We look among 13 films with (100) faces for one with an ionisation energy of 7.03 eV, to within 0.10 eV. Each candidate is calculated separately with PBEsol in Quantum ESPRESSO. The band gaps of the candidates, known from earlier calculations, are as follows:

```
candidate        crystal structure    film  band gap (eV)
InAlN2(100)                 Pmn2_1   4.9 Å          0.759
BaSrTiO4(100)                 I4mm   3.9 Å          2.890
BaFe2S2O(100)                 Pmmn   3.8 Å          0.152
BaCdAsF(100)                P4/nmm  13.1 Å          0.960
HfSiO4(100)                 P4/nbm  10.1 Å          4.048
TiSiO4(100)                   Cmmm  12.5 Å          1.258
AlGa2AsP2(100)               I-4m2   7.8 Å          1.028
CoSbS(100)                  Pmn2_1   3.6 Å          0.253
MgZn2S3(100)                 I-4m2   3.8 Å          2.951
Si5Ge4C(100)                  Imm2   3.7 Å          0.694
Ga3Sb2P(100)                  Imm2   8.3 Å          0.751
NaLiAsPN4(100)                 I-4   9.9 Å          1.292
MgZn3CdSe5(100)               Imm2   8.2 Å          1.752
```

In earlier results for films with (100) faces, candidates with a larger band gap mostly showed a higher ionisation energy. That trend guides the selection here. Run 1: MgZn3CdSe5(100), giving 5.73 eV. That is below the target, so the next candidate should have a larger band gap: MgZn2S3(100), whose band gap is 2.951 eV. It gives 6.29 eV. To bring the value up toward the target, we try a larger band gap. HfSiO4(100), at 4.048 eV, gives 7.52 eV. The search ends without a result. Its guiding rule points to a band gap in the range 2.951 eV to 4.048 eV, but the list of untried candidates contains nothing in that range. For reference, the closest value obtained was 7.52 eV, for HfSiO4(100).